Goal: among 11 crystals that contain phosphorus, find one whose elastic constant C44 is 26.6 GPa, allowing 0.9 GPa either way. We run LDA in SIESTA for one candidate at a time.

Earlier calculations give the volume per atom for each candidate:

| candidate | volume per atom (Å³) |
|---|---|
| B2AsP (P-4m2) | 12.5 |
| AlSiPS (P3m1) | 20.5 |
| In2BiP (P-4m2) | 30.7 |
| GaInP2 (R3m) | 22.4 |
| In2AsP (R3m) | 26.4 |
| Ru2P (antifluorite) | 13.6 |
| LiIn3P2Te2 (P-4m2) | 27.8 |
| BaPb2P2 (P-3m1) | 28.9 |
| WPCl (P-6m2) | 16.4 |
| BaInP (P6_3/mmc) | 27.8 |
| MgCd2AsP (P3m1) | 20.4 |

To choose among the candidates, we lean on earlier results for crystals that contain phosphorus. In those, a larger volume per atom mostly came with a lower elastic constant C44.

The first candidate, LiIn3P2Te2, gives 13.2 GPa. To bring the value up, we choose a crystal with a smaller volume per atom, namely In2AsP (26.4 Å³). The result is 26.8 GPa. The result falls inside the tolerance, so this crystal is the one we were after.